We looked for the biaxial strain in its plane that brings the maximum zone-centre phonon frequency without LO shift of NbS2 (single layer) to 356.94 cm⁻¹, with a tolerance of 1.00 cm⁻¹, using PBE in CP2K. Only the settings 0, +1.5, +3 and +6 % were possible for the runs.

At 0 %, the result is 376.01 cm⁻¹. The value from the first run, at the extreme setting, was too high. With only one direction left to go, we moved on to +1.5 %. This run gave 367.71 cm⁻¹. The linear estimate from the last two runs is about +3.4 %. We used +3 %, the nearest available setting, which gives 364.15 cm⁻¹. Drawing a straight line through the last two results puts the target near +6.0 %, so we ran the closest available setting, +6 %, and got 356.99 cm⁻¹. This is close enough to 356.94 cm⁻¹, and we are done after four runs.

All of the runs described so far are summarised in the table below, in the order in which they were made.

| strain (%) | max. phonon at Γ, no LO shift (cm⁻¹) |
|---|---|
| 0 | 376.01 |
| 1.5 | 367.71 |
| 3 | 364.15 |
| 6 | 356.99 |